Al4C3 (R-3m), in-plane stress. Want 3.51 GPa, within 0.70 GPa. Will scan biaxial strain in the (0001) plane. PBE calculations in VASP. Settings are limited to -1.6, -0.8, +0.8 and +1.6 %. Other values cannot be run.

First calculation at -0.8 % gives -3.48 GPa. Value too low at this point. More stretching needs more tensile stress, so we try +1.6 % next. The run gives 6.22 GPa. By a straight line through the last two points, the target lies at about +0.93 %. The run at +0.8 %, the closest setting available, gives 3.23 GPa. Target met. +0.8 % gives 3.23 GPa. Total: three runs.

Table of runs, in order:

```
strain (%)  in-plane stress (GPa)
-0.8                        -3.48
1.6                          6.22
0.8                          3.23
```